Share of Au replaced by In as a control on the density of states near the Fermi level of Au (bcc)

We ask at which share of Au replaced by In the density of states near the Fermi level of Au (bcc) reaches 0.479 states/eV per atom, within 0.010 states/eV per atom, and answer with rSCAN calculations in GPAW. The structures come from an earlier relaxation with r2SCAN. Runs are available at 0, 25, 50, 75 and 100 % and at no other setting, so the answer must be one of these.

At 25 %, our first run yields 0.269 states/eV per atom. Too low. With only one run we lack a direction, so we calculate at 0 % and find 0.268 states/eV per atom. That moves us away from the target. We turn round and run at 50 %, which gives 0.388 states/eV per atom. We are moving toward the target, but too slowly. A run further on, at 75 %, gives 0.406 states/eV per atom. The direction is right and the step too short, so we continue to 100 % and obtain 0.483 states/eV per atom. We are now within the tolerance, so no further run is needed. The search takes five runs in total. Between the runs, an interpolation places exactly 0.479 states/eV per atom at about 98.7 %.